## A survey of crystals of space group R3m that contain oxygen for a chosen maximum zone-centre phonon frequency without LO shift

The question here is which of 9 crystals of space group R3m that contain oxygen has a maximum zone-centre phonon frequency without LO shift of 317 cm⁻¹, within 9 cm⁻¹, with the maximum zone-centre phonon frequency without LO shift calculated for one candidate at a time at the MACE-MPA-0+D3(BJ) level in MACE 0.3.16.

Earlier calculations provide the mean nearest-neighbour distance for every candidate, as summarised below.

| candidate | mean nearest-neighbour distance (Å) |
|---|---|
| AgAuI2O8 | 1.8744 |
| SiGeSn2O8 | 1.7170 |
| MgZn3CdO5 | 1.9986 |
| Li2Mg2CO | 2.1460 |
| ZrGe2SnO6 | 2.0191 |
| MgZn2CdO4 | 2.0023 |
| ZrSnPb2O6 | 2.1343 |
| Bi4Te3O3 | 2.6950 |
| AgAuBr2O8 | 1.7790 |

Since earlier results for crystals of space group R3m that contain oxygen show that those with a larger mean nearest-neighbour distance mostly have a lower maximum zone-centre phonon frequency without LO shift, the mean nearest-neighbour distance of each candidate offered a guide to where its maximum zone-centre phonon frequency without LO shift would lie. Calculated first, SiGeSn2O8 has a maximum zone-centre phonon frequency without LO shift of 1033 cm⁻¹. As the result exceeds the target, the search turns to a crystal with a larger mean nearest-neighbour distance, namely Bi4Te3O3 (2.6950 Å), and obtains 317 cm⁻¹. As this result meets the target within the tolerance, this crystal is the one being looked for, and the search was complete after two runs.